Tuning the Sommerfeld coefficient of Sr3Ru2O7 (I4/mmm) by biaxial strain in the (110) plane

The aim is to find the biaxial strain in the (110) plane at which the Sommerfeld coefficient of Sr3Ru2O7 (I4/mmm) reaches 4.621 mJ/(K²·mol of atoms), within 0.040 mJ/(K²·mol of atoms). Calculations with PBEsol+DMFT in w2dynamics are used to answer this. The calculations start from structures previously relaxed with r2SCAN. The DMFT results are for the paramagnetic state at 600 K. Runs can be carried out at -2, -1, 0, +1 and +2 %, and at no other settings.

A first calculation is made at -2 % and gives 5.664 mJ/(K²·mol of atoms). Because the opening run at the extreme end of the range already produced a value above the target, the search could move in one direction only. At -1 % the result was 5.170 mJ/(K²·mol of atoms). From a straight line through the latest two points, the target is expected at about +0.1 %. The next run therefore uses 0 %, the closest available setting, and yields 4.870 mJ/(K²·mol of atoms). According to a linear estimate from the last two runs, the target lies at about +0.8 %. A run at the nearest available setting, +1 %, gives 4.687 mJ/(K²·mol of atoms). The direction of the last step was correct, but the target was not reached. Continuing to +2 % gives 4.595 mJ/(K²·mol of atoms). This lies within the tolerance, and the search ends. An interpolation between the calculated points places exactly 4.621 mJ/(K²·mol of atoms) at about +1.72 %.